Calculations at the PBE level in the unnamed code are used here to find, one by one, which of 12 films that contain ruthenium has a surface energy of 1.321 J/m², within 0.080 J/m². From earlier calculations, mean nearest-neighbour distance is already known for each candidate:

```
candidate         crystal structure    film  mean nearest-neighbour distance (Å)
Al2GaPtRu2(100)                Cmmm   6.4 Å                               2.5924
Co5NiRu(010)                     Cm   3.8 Å                               2.3513
NiRuSiSn(100)                Pmn2_1   3.7 Å                               2.3738
CoNiRuGe6(11-20)               P3m1   8.1 Å                               2.4164
TaNbRu2(110)                 P4/mmm   8.7 Å                               2.6518
Ru2SbP(010)                  Pmn2_1  12.9 Å                               2.4219
Al6CoNi3Ru2(010)               Cmmm   6.2 Å                               2.4827
LiLa2RuO6(010)               P2_1/c   5.8 Å                               1.9943
Ni2RuSi6(001)                  Immm  17.5 Å                               2.3589
PtRu2(001)                     Immm   8.3 Å                               2.6199
Al4CuRu(100)                 P4/nmm   6.2 Å                               2.4821
NiRu5(100)                   Pmn2_1   4.1 Å                               2.4582
```

Earlier results for films that contain ruthenium show that those with a larger mean nearest-neighbour distance mostly have a higher surface energy. This guides the choice among the candidates. For the first candidate, CoNiRuGe6(11-20), the surface energy comes out at 0.925 J/m². Since the result is too low, Al6CoNi3Ru2(010) is chosen next for its larger mean nearest-neighbour distance of 2.4827 Å, and it gives 1.823 J/m². Next, NiRu5(100) is chosen, since its mean nearest-neighbour distance of 2.4582 Å lies nearest to the 2.4456 Å given by a straight line through the last two results. It gives 2.916 J/m². Against the rule of thumb, NiRu5(100) lands further from the target, which shows that mean nearest-neighbour distance alone does not decide. The search continues. Since the result is too high, Ru2SbP(010) is chosen next for its smaller mean nearest-neighbour distance of 2.4219 Å, and it gives 1.343 J/m². Being within the tolerance, this crystal concludes the search.